Among 12 crystals that contain sulfur, I looked for one with a formation energy of -0.682 eV/atom, within 0.050 eV/atom, calculating the formation energy with SevenNet-0 in SevenNet for one candidate at a time. Below is the mean atomic mass of every candidate, which did not need to be calculated:

```
candidate  structure  mean atomic mass (u)
Zn6TeSeS4         R3                  60.6
ZnIn2S4       spinel                  60.5
Zn5Te2S3          C2                  67.8
Ti2Pb2SO5       Amm2                  62.2
MgMnS2           R3m                  35.8
ZnCd2TeS2       Imm2                  80.3
Zn4Bi2S       P4/mmm                 101.6
Mg3ZnSO3        Amm2                  27.3
Li2VFeS4        C2/m                  31.1
Zr2HfS6        P-3m1                  61.5
CaYAsS        P4/mmm                  59.0
SnSO3         P2_1/m                  39.8
```

To choose the next candidate, I relied on earlier results for crystals that contain sulfur: those with a higher mean atomic mass mostly show a higher formation energy.

The search began with MgMnS2, which gave -0.980 eV/atom. The result being too low, the next candidate was SnSO3, which has a higher mean atomic mass (39.8 u). It gave -1.244 eV/atom. This went against the rule of thumb: with SnSO3, the value moved further from the target. Evidently the mean atomic mass is not the only factor, and I continued. As the value was too low, I moved to CaYAsS, whose mean atomic mass of 59.0 u is higher. It gave -1.775 eV/atom. Contrary to the rule of thumb, CaYAsS moved the result away from the target. The mean atomic mass clearly does not decide the matter alone, and the search went on. As the value was too low, I moved to ZnCd2TeS2, whose mean atomic mass of 80.3 u is higher. It gave -0.584 eV/atom. To bring the value down, the next crystal needed a lower mean atomic mass. I took Zn5Te2S3, with 67.8 u, and the result was -0.635 eV/atom. The search can stop here, as this crystal matches the target value, -0.682 eV/atom.